This search concerns 14 films with (11-20) faces, of which one with an ionisation energy within 0.050 eV of 4.990 eV is to be found. Each candidate is evaluated separately in Quantum ESPRESSO with PBEsol. The following values of band gap were taken from earlier calculations on the candidates.

```
candidate	crystal structure	film	band gap (eV)
Y2ScAlO6(11-20)	R-3	10.9 Å	3.777
MgZnCd2O4(11-20)	P3m1	8.5 Å	0.821
ZnCd3Se4(11-20)	P3m1	6.3 Å	1.830
MgZnSe2(11-20)	R3m	12.2 Å	2.076
InCuO2(11-20)	P6_3/mmc	5.0 Å	0.335
GaIn4As3P2(11-20)	R3m	8.4 Å	1.052
Cd2AsBr(11-20)	P3m1	6.2 Å	0.367
GaIn2P3(11-20)	P3m1	10.1 Å	0.998
Ga3AsP2(11-20)	P3m1	7.8 Å	1.040
Zn3Te2S(11-20)	P3m1	8.3 Å	1.815
Al3As2P(11-20)	P3m1	4.0 Å	1.952
Cd2SeS(11-20)	R3m	4.2 Å	1.967
Pb5Te2Se2S(11-20)	R3m	4.4 Å	1.374
AlInO3(11-20)	R3m	6.5 Å	1.711
```

Earlier results for films with (11-20) faces show that those with a larger band gap mostly have a higher ionisation energy. This is used to guide the choice of candidates. A first calculation for AlInO3(11-20) gave an ionisation energy of 6.570 eV. To bring the value down, the search moved to a smaller band gap: InCuO2(11-20), with 0.335 eV, gave 4.616 eV. Joining the last two results by a straight line, the target corresponds to a band gap of approximately 0.598 eV. The calculation for MgZnCd2O4(11-20), the nearest remaining candidate at 0.821 eV, gave 5.593 eV. A straight line through the last two results put the target at a band gap of about 0.521 eV. Of the remaining candidates, Cd2AsBr(11-20) came nearest (0.367 eV) and gave 5.092 eV. The range from 0.335 eV to 0.367 eV is indicated for the band gap of the wanted crystal by the results so far and by the rule used to guide the search. No untried candidate is found in that range, so the search is closed without a result. The closest value obtained was that of Cd2AsBr(11-20), 5.092 eV.